Which biaxial strain in the (11-20) plane gives GaAu5 (R32) a volume per atom of 16.80 Å³, within 0.01 Å³? Runs with PBEsol in VASP 6.6.1 settle it. No setting other than -1, 0, +1 and +2 % can be run.

The first run, at +2 %, gives 16.96 Å³. The value so far is too high. Since stretching a crystal usually gives it more volume, the next setting is 0 %, which gives 16.83 Å³. The change helped but was not enough. At -1 %, further along, the result is 16.79 Å³. The result is close enough to 16.80 Å³, and the search ends here.